**A search through crystals of space group R-3m for a given density**

Calculations with r2SCAN in VASP 6.6.1, one candidate at a time, are used to find which of 11 crystals of space group R-3m has a density of 2.971 g/cm³, allowing 0.400 g/cm³. What is known beforehand is the mean atomic mass of each crystal, listed in the table below.

| candidate | mean atomic mass (u) |
|---|---|
| Ta4MoC5 | 87.98 |
| K3NaCuCl6 | 37.87 |
| LaAgO2 | 69.69 |
| Al3In2N5 | 38.06 |
| NbW3 | 161.11 |
| CoAg | 83.40 |
| Mo2As2O | 71.55 |
| NiCu | 61.12 |
| Cs2LiInCl6 | 60.03 |
| Al4CuRu | 45.42 |
| Li4IN | 28.11 |

Earlier results for crystals of space group R-3m offer a useful guide: among them, a higher mean atomic mass mostly goes with a higher density. That pattern shapes the choice of which candidate to try.

To start with, Cs2LiInCl6 is calculated and gives 3.536 g/cm³. Since the value is above the target, the search moves to a crystal with a lower mean atomic mass, namely Al4CuRu (45.42 u), which gives 4.638 g/cm³. The result for Al4CuRu does not follow the rule of thumb and ends up further from the target. Clearly the mean atomic mass is not everything, and the search proceeds. Being too high, the result points towards a lower mean atomic mass, so Li4IN is tried next. Its mean atomic mass is 28.11 u, and it yields 3.010 g/cm³. That falls inside the tolerance, so this is the crystal the search set out to find.